**Searching over the strain along the line at right angles to a shortest lattice vector under uniaxial stress to reach a target film height for Sb2Te3 (single layer)**

We searched for the strain along the line at right angles to a shortest lattice vector under uniaxial stress at which Sb2Te3 (single layer) had a film height of 6.39 Å, allowing a deviation of 0.01 Å. All runs used LDA in VASP. We could only run calculations at 0, +1, +2 and +4 %, so we limited the search to these settings.

As a starting point we chose +2 %. The result was 6.34 Å. That was too low. To learn which way the value changed, we ran a second calculation at +4 %, which gave 6.24 Å. The last two runs defined a straight line, which met the target at about +1.0 %. We chose +1 % as the nearest setting, and it gave 6.39 Å. That was close enough, and the search ended here.